We ask at which biaxial strain in the (001) plane the density of states near the Fermi level of TaVRu2 (P4/mmm) reaches 0.88 states/eV per atom, within 0.01 states/eV per atom, and answer with revTPSS calculations in VASP 6.6.1. All structures here are relaxed beforehand with r2SCAN. We restrict the search to -2.25, -1.5, -0.75 and 0 %, since these are the only settings at which a run is possible.

A first calculation at -1.5 % gives 0.84 states/eV per atom.

Too low. With only one run we lack a direction, so we calculate at 0 % and find 0.94 states/eV per atom.

A linear estimate from the last two runs points to about -0.90 %. We run at -0.75 %, the closest setting we have, and get 0.88 states/eV per atom.

This is within the tolerance, so the search stops here.